## Finding a target formation energy among crystals that contain selenium

We look for a formation energy of -0.20 eV/atom, within 0.02 eV/atom, among 10 crystals that contain selenium. Each candidate is calculated in turn with PET-OMat-S+D3(BJ) in UPET 0.3.1. Earlier calculations give the following values of volume per atom for the candidates.

\begin{tabular}{lrr}
\hline
candidate & structure & volume per atom (Å³) \\
\hline
Bi2Sb4Te7Se2 & C2/m & 31.315 \\
MoSe2 & R3m & 19.706 \\
ZrPtSe4 & P2/m & 22.572 \\
Zn5Te4Se & Imm2 & 27.024 \\
Ga4Te3Se & P3m1 & 28.579 \\
Mg3TeSeS & P3m1 & 26.745 \\
Mg2CdHgSeS3 & Amm2 & 24.679 \\
Cd3HgSeS3 & Pm & 26.246 \\
In2TeSe & R3m & 32.105 \\
Zn7Se3S4 & R3m & 20.792 \\
\hline
\end{tabular}

Earlier results for crystals that contain selenium show that those with a larger volume per atom mostly have a higher formation energy. This guides the choice of the next candidate.

The search begins with Ga4Te3Se, whose formation energy is -0.35 eV/atom.

Too low, so a larger volume per atom is wanted next. Bi2Sb4Te7Se2, with 31.315 Å³, gives -0.20 eV/atom.

That matches the target -0.20 eV/atom within the tolerance, and the search ends after two runs.